**Screening films with (11-20) faces for a target electron affinity**

We have 9 films with (11-20) faces. We want one with an electron affinity of 2.99 eV, give or take 0.07 eV. Each candidate is calculated in turn, using PBEsol in VASP 6.6.1. Before we start, here is the band gap of each candidate, taken from earlier calculations.

| candidate | crystal structure | film | band gap (eV) |
|---|---|---|---|
| MgSiN2(11-20) | P3m1 | 9.3 Å | 1.714 |
| MgO(11-20) | wurtzite | 5.0 Å | 2.793 |
| LiGaTe2(11-20) | R3m | 6.5 Å | 1.039 |
| LiSbTe2(11-20) | P-3m1 | 4.3 Å | 0.952 |
| KScO2(11-20) | R-3m | 6.4 Å | 2.872 |
| In3As2P(11-20) | P3m1 | 4.3 Å | 1.566 |
| CdPb3S4(11-20) | R-3m | 4.1 Å | 1.982 |
| AlGa2As2P(11-20) | P3m1 | 5.9 Å | 0.235 |
| In4AsP3(11-20) | – | 10 Å, As at the surface | 0.932 |

Among films with (11-20) faces, a larger band gap mostly goes with a smaller electron affinity. This guides our choice.

1. We begin with LiSbTe2(11-20). Its calculated electron affinity is 3.67 eV.
2. Too high, so the next pick has a larger band gap. That is In3As2P(11-20), at 1.566 eV, and it comes out at 3.63 eV.
3. Above the target, so the next candidate should have a larger band gap. MgSiN2(11-20), at 1.714 eV, gives 2.98 eV.

We have found the crystal we were looking for. The search is over.